# Which of the crystals that contain calcium comes closest to a target band gap

The question is which of 11 crystals that contain calcium has a band gap of 3.780 eV, within 0.200 eV. The band gap is calculated with optPBE-vdW in VASP, one candidate at a time.

Below is the mean atomic mass of each candidate, which is known in advance.

```
candidate	mean atomic mass (u)
CaCoNiSn2 (I-4m2)	79.0
Ca2ScBiO6 (R-3)	43.0
CaO (rock salt)	28.0
CaF2 (fluorite)	26.0
Cs4Ca4SbAs2P (I4mm)	82.9
CaPb3F8 (Pm-3m)	67.8
CaCoNiGe2 (I-4m2)	60.6
CaLa2MnO6 (R-3)	46.9
SrCa2Te3 (Immm)	91.8
Cs2Ca2SbAs (P4mm)	90.4
SrCa2Te3 (C2/m)	91.8
```

The choice is guided by a trend seen in earlier results for crystals that contain calcium: a higher mean atomic mass mostly goes with a smaller band gap. Starting with Ca2ScBiO6, the result is 2.031 eV. To bring the value up, CaF2 is next, as its mean atomic mass is lower (26.0 u). The result is 7.171 eV. With the last result too high, CaO follows (mean atomic mass 28.0 u, which is higher), and it gives 3.715 eV. This crystal matches 3.780 eV within tolerance, which ends the search.